## Searching crystals of three elements for a chosen Young's modulus

Here the question is which of 11 crystals of three elements reaches a Young's modulus of 66.59 GPa, within 3.00 GPa. We answer it by calculating one candidate after another with PET-OMat-S+D3(BJ) in UPET.

The following table reports the mean nearest-neighbour distance of each candidate as known from earlier calculations.

| candidate | structure | mean nearest-neighbour distance (Å) |
|---|---|---|
| BiSbSe3 | R3m | 2.86 |
| InBN2 | P-4m2 | 1.78 |
| Ga2TeSe2 | P1 | 2.45 |
| Zr4Se3S5 | P3m1 | 2.60 |
| ZrPCl | P3m1 | 2.57 |
| Ga2AsP | Pmn2_1 | 2.38 |
| GaAuTe2 | I-42d | 2.67 |
| ZrSiS4 | P2/m | 2.39 |
| MnHgTe2 | Cm | 2.72 |
| W2TeSe3 | P-6m2 | 2.58 |
| Zr2I3Br3 | Pm | 2.77 |

Earlier results for crystals of three elements show that those with a larger mean nearest-neighbour distance mostly have a lower Young's modulus, and this guides the choice of the next candidate.

First in line is ZrPCl, with a calculated Young's modulus of 53.43 GPa.

The result falls short of the target. We turn to a crystal with a smaller mean nearest-neighbour distance, Ga2TeSe2 with 2.45 Å, and obtain 52.31 GPa.

For Ga2TeSe2, the value moves the wrong way despite its mean nearest-neighbour distance, which shows the limits of the rule of thumb. The search continues. Since the value is too low, the search moves to Ga2AsP, whose mean nearest-neighbour distance is smaller at 2.38 Å. Its result is 110.80 GPa.

A straight line through the last two results puts the target at a mean nearest-neighbour distance of about 2.43 Å. Of the candidates left, ZrSiS4 comes nearest with 2.39 Å, and it gives 65.21 GPa.

This crystal fits the target of 66.59 GPa, and the search concludes after four runs in total.